For MgI2 (single layer), I searched for the share of I replaced by Br that gives a band gap of 3.79 eV within 0.06 eV, using calculations with LDA in VASP 6.6.1. Only 0, 37.5, 62.5, 87.5 and 100 % could be used as settings in my runs.

I started at 0 % and got 3.51 eV.

I began with the extreme setting, but the value it gave was too low. All remaining settings lay on one side of it. With 37.5 % I obtained 3.58 eV.

I had moved in the right direction but was still short of the target, so my next run was at 87.5 %, further along. The result was 4.30 eV.

The straight line through the two most recent points meets the target at about 52 %, so I chose 62.5 % as the nearest possible setting. This gave 3.81 eV.

The result is within the tolerance, which ended the search after four runs.